We search 12 crystals that contain oxygen for a minimum direct gap of 1.11 eV, with a tolerance of 0.10 eV, calculating one candidate at a time with PBEsol in GPAW.

From previous calculations we already know the formation energy of each candidate. These values are collected in the following table.

```
candidate           formation energy (eV/atom)
YAlO3 (Pnma)                             -3.42
HfO2 (Pca2_1)                            -3.54
ZrGe2SnO6 (R3m)                          -1.96
ZrHf2GeO8 (Amm2)                         -2.96
V2Pb3O8 (C2)                             -1.88
TiO2 (P6_3/mmc)                          -2.99
MgO (rock salt)                          -2.77
Mg2SiO4 (P-3m1)                          -2.80
Zn2CdSnO4 (Imm2)                         -1.03
ZrSiGe2O8 (C2/m)                         -2.35
CsLaSn2O6 (P4/mmm)                       -2.16
InAgGe2O6 (R-3)                          -1.35
```

Earlier results for crystals that contain oxygen show that those with a higher formation energy mostly have a smaller minimum direct gap, and we use this to guide the choice. The search begins with YAlO3, for which the result is 5.77 eV. Too high. A higher formation energy should help, so Zn2CdSnO4 is next, with a formation energy of -1.03 eV/atom. It gives 1.09 eV. As this falls within the tolerance, the search ends with this crystal, after two runs in total.